We sought the biaxial strain in the (001) plane at which the volume per atom of HfTi3O8 (C2/m) reaches 11.546 Å³, within 0.020 Å³. The volume per atom was calculated with PBE in GPAW. Only 0, +1.2, +2.4 and +3.6 % are available as settings for the runs.

The run at 0 % gives 11.226 Å³. It is known that stretching a crystal usually gives it more volume. The result so far was too low, so the next setting was +2.4 %. This gave 11.437 Å³. From a straight line through the last two results, the target lies at about +3.6 %. At +3.6 %, the closest setting, the value is 11.543 Å³. The search stops here, since the result matches 11.546 Å³ within the tolerance.